Finding the biaxial strain in the (0001) plane that gives SrZnCdAs2 (P3m1) the wanted density

Goal: find the biaxial strain in the (0001) plane at which SrZnCdAs2 (P3m1) has a density of 5.77 g/cm³, give or take 0.01 g/cm³. Method: PBEsol in VASP 6.6.1. The runs are limited to the following settings: 0, +1, +2 and +3 %.

The first calculation, at +3 %, gives 5.63 g/cm³. Stretching a crystal usually lowers its density. Given that the value is too low, +2 % is the sensible next setting, and it gives 5.70 g/cm³. A straight line through the last two runs reaches the target at about +1.0 %. The nearest available setting is +1 %, which gives 5.77 g/cm³. That is within the tolerance, so the search stops here.